For LuB2 (P6/mmm), the aim is to find the share of Lu replaced by Zr at which the longitudinal speed of sound comes to 8.296 km/s, within 0.200 km/s, using PBEsol calculations in VASP 6.6.1. Only the settings 0, 33.3, 66.7 and 100 % were available for the runs.

At 100 %, the first run yields 9.607 km/s.

A value that is too high at an end of the range leaves just one direction to go. So the search moves to 66.7 %. This run gives 8.405 km/s.

Here the tolerance is met, and the search stops after two runs in total.